Here I looked for the share of Pd replaced by Pt that gives Pd (fcc) a mean nearest-neighbour distance of 2.7580 Å, allowing a deviation of 0.0020 Å. All runs used PBEsol in SIESTA. Keep in mind that we can only run the calculations at 0, 25, 50, 75 and 100 %, so the answer has to be one of those settings.

Starting at 100 %, the value is 2.7708 Å.
Starting at an extreme setting has a useful consequence here: the value was too high, so every remaining candidate lies on the same side. The next run used 50 % and returned 2.7483 Å.
If the value changed linearly, the target would be reached near 72 %. So the next run is at 75 %, the nearest setting available, giving 2.7584 Å.
This result is within the tolerance, which ends the search.